### Finding a target formation energy in crystals that contain indium

This search covers 13 crystals that contain indium. The target is a formation energy of -1.1649 eV/atom, within 0.0500 eV/atom, and each candidate gets its own PBEsol run in VASP. We already have the volume per atom of every candidate from earlier calculations. The table shows them.

```json
[
  {"candidate": "Zr2InSi (P6_3/mmc)", "volume per atom (Å³)": 21.70},
  {"candidate": "YSc4InN6 (P4mm)", "volume per atom (Å³)": 12.01},
  {"candidate": "InBiH6 (Fm-3m)", "volume per atom (Å³)": 15.97},
  {"candidate": "AlGaIn2Te4 (I422)", "volume per atom (Å³)": 27.87},
  {"candidate": "Al5In2Sb7 (I-4m2)", "volume per atom (Å³)": 30.76},
  {"candidate": "Sc4AlGa2InN8 (P2/m)", "volume per atom (Å³)": 10.72},
  {"candidate": "InHgSnO4 (Pmc2_1)", "volume per atom (Å³)": 13.71},
  {"candidate": "In2AsN (Pmc2_1)", "volume per atom (Å³)": 21.05},
  {"candidate": "AlIn4As4P (Cm)", "volume per atom (Å³)": 26.43},
  {"candidate": "Al2In4Sb3P3 (Cm)", "volume per atom (Å³)": 27.87},
  {"candidate": "Al7InSb7As (Cm)", "volume per atom (Å³)": 29.06},
  {"candidate": "Al5InAs6 (Pmm2)", "volume per atom (Å³)": 23.71},
  {"candidate": "LuMgGa3In3 (P-4m2)", "volume per atom (Å³)": 20.69}
]
```

For crystals that contain indium, those with a larger volume per atom mostly have a higher formation energy. We use this to choose the next candidate.

First candidate: LuMgGa3In3, with -0.2056 eV/atom. This is too high, so we pick a crystal with a smaller volume per atom: Sc4AlGa2InN8, at 10.72 Å³. It gives -1.1422 eV/atom. Sc4AlGa2InN8 reaches -1.1422 eV/atom and meets the target. In all, two runs were needed.